The question was which of 13 films that contain aluminium had an electron affinity of 1.248 eV, within 0.080 eV. It was answered by HSE06@PBE calculations in GPAW, one candidate after another. The structures used here had first been relaxed with r2SCAN. Before the search, the band gap of each candidate was already known from earlier calculations:

| candidate | crystal structure | film | band gap (eV) |
|---|---|---|---|
| Al4GeO8(001) | C2/m | 15.2 Å | 3.9 |
| AlInTl2Se4(100) | I-42m | 8.0 Å | 1.7 |
| AlN(001) | – | 8 Å, Al at the surface | 4.4 |
| AlGaAsP(11-20) | P3m1 | 7.9 Å | 2.3 |
| KAlMo2O8(10-10) | P-3m1 | 9.7 Å | 2.1 |
| AlBPN(11-20) | P3m1 | 11.1 Å | 2.3 |
| GaAlSb2(010) | Pmc2_1 | 7.5 Å | 1.3 |
| AlIn2Sb3(11-20) | P3m1 | 4.5 Å | 1.7 |
| AlGaInP3(010) | Cm | 3.9 Å | 2.8 |
| AlGaBAs3(11-20) | P3m1 | 7.7 Å | 1.4 |
| NbAlO4(001) | C2/m | 12.3 Å | 5.3 |
| Al4SbAs3(010) | Cm | 10.3 Å | 1.3 |
| AlGa4P5(100) | Imm2 | 5.8 Å | 1.1 |

Candidates were chosen using a trend seen in earlier results for films that contain aluminium, where a larger band gap mostly came with a smaller electron affinity.

GaAlSb2(010) was taken as the first candidate. Its electron affinity was 3.683 eV. This was too high, so a crystal with a larger band gap came next: AlN(001), with a band gap of 4.4 eV. It gave 1.215 eV. This was the crystal that had been looked for, and the search ended after two runs.